## Search over share of Zr replaced by Nb for a given distance to the site's neighbours in Zr2SiGe (P2_1/m)

The aim is to find the share of Zr replaced by Nb at which the distance to the site's neighbours of Zr2SiGe (P2_1/m) comes to 2.7931 Å, within 0.0020 Å, using PBE calculations in GPAW. The accessible settings are limited to 0, 6.25, 12.5 and 25 %, and no intermediate values can be run.

Starting at 25 %, the result is 2.7796 Å.
Because the opening run used the extreme setting and fell short of the target, the remaining options all lie on one side of it. Next in line is 6.25 %, with a result of 2.7971 Å.
A straight line through the last two runs reaches the target at about 10.5 %. The nearest available setting is 12.5 %, which gives 2.7922 Å.
The search is complete, since this value is within the tolerance.